**Search for a target minimum direct gap among crystals that contain cadmium**

The search covers 12 crystals that contain cadmium, with the goal of a minimum direct gap of 2.5 eV to within 0.1 eV. Candidates are calculated one by one with r2SCAN as implemented in VASP. Before these calculations, the structures had been relaxed with PBEsol. The following table gives the known mean atomic mass of every candidate.

| candidate | structure | mean atomic mass (u) |
|---|---|---|
| Cd5Hg2S7 | R3m | 84.83 |
| Rb2CdSe2O6 | R-3m | 48.84 |
| Zn3CdSeS3 | R3m | 60.46 |
| CdAgPO4 | Cmcm | 45.04 |
| MgCdSn2O6 | R3 | 47.01 |
| CaMg2CdS4 | Cm | 41.17 |
| Cd3Te2Se | I-4m2 | 111.90 |
| MgCdSn2P4 | I-4 | 62.25 |
| Hf2Cd3SnO9 | P3m1 | 63.79 |
| Cd3TeO6 | P2_1/c | 56.08 |
| Cd2Pb3SeS4 | R3m | 105.36 |
| CdSO4 | Pmn2_1 | 34.74 |

Earlier results for crystals that contain cadmium show that those with a higher mean atomic mass mostly have a smaller minimum direct gap. This guides the choice of candidates. The first calculation is made for Cd3Te2Se and yields 1.1 eV. The result lies below the target, so the search turns to Cd5Hg2S7, whose mean atomic mass of 84.83 u is lower. Its calculated value is 0.8 eV. The result for Cd5Hg2S7 moved away from the target, against the rule of thumb, so the mean atomic mass is not the only factor that matters. The search continues. Since the result is below the target, a crystal with a lower mean atomic mass is chosen next. This is Cd3TeO6, whose mean atomic mass is 56.08 u, and its result is 1.3 eV. Because the last result is too low, the search moves to a crystal with a lower mean atomic mass, namely CdSO4 (34.74 u). The result is 4.3 eV. A straight line fitted to the previous two results reaches the target at a mean atomic mass of about 47.54 u. Of those not yet calculated, MgCdSn2O6 (47.01 u) comes nearest and yields 2.5 eV. Since this result is within the tolerance of the target value, the search among the candidates is complete.